Which pressure gives GaB3As2N2 (Pmm2) a density of 4.74 g/cm³, to within 0.03 g/cm³? Calculations with LDA in CP2K 2026.2 are used to find out. Consider only 0, 2, 4 and 8 GPa, since runs at any other setting are not possible here.

The first run, at 0 GPa, gives 4.40 g/cm³.

The value so far is too low. Since pressure raises the density, the next setting is 4 GPa. It gives 4.73 g/cm³.

Since this agrees with the target 4.74 g/cm³ within the tolerance, the search stops here.